## Selection of a crystal with a required density from crystals that contain phosphorus

The aim is to identify, among 10 crystals that contain phosphorus, one whose density equals 5.213 g/cm³ within 0.080 g/cm³. Each candidate is calculated separately in VASP using r2SCAN+rVV10.

The mean atomic mass of each candidate is already known and is listed below.

| candidate | mean atomic mass (u) |
|---|---|
| SnPI (P3m1) | 92 |
| Ca3AsP (Pm-3m) | 45 |
| Co2P2Se3S3 (R3) | 51 |
| BP (WC type) | 21 |
| Al2Ga2PN3 (Cm) | 33 |
| InP (wurtzite) | 73 |
| AlGa2SbP2 (P3m1) | 58 |
| Ga2AsP (Pmn2_1) | 61 |
| Pb4P2Te2S5 (R-3m) | 100 |
| Al3As2P (I-4m2) | 44 |

Previous results for crystals that contain phosphorus suggest that the density is mostly higher when the mean atomic mass is higher, and the candidates are chosen accordingly.

1. The initial calculation, for Ga2AsP, returns 4.788 g/cm³.
2. With the value too low, SnPI is chosen next for its higher mean atomic mass of 92 u. The calculation returns 5.198 g/cm³.

The result is within the tolerance, and the search ends with this crystal.